Finding the pressure that gives BN (P-6m2) a chosen lattice parameter c

The task is to find the pressure at which BN (P-6m2) has a lattice parameter c of 6.304 Å, within 0.030 Å. Calculations with rev-vdW-DF2, run in Quantum ESPRESSO, provide the answer. The available runs cover 0, 1.5, 3 and 6 GPa and nothing in between.

We start at 6 GPa and obtain 5.904 Å. So far the result is too low, and pressure usually shortens the lattice parameters. That points the search toward 1.5 GPa, where the value becomes 6.295 Å. This result falls inside the tolerance, and the search stops here.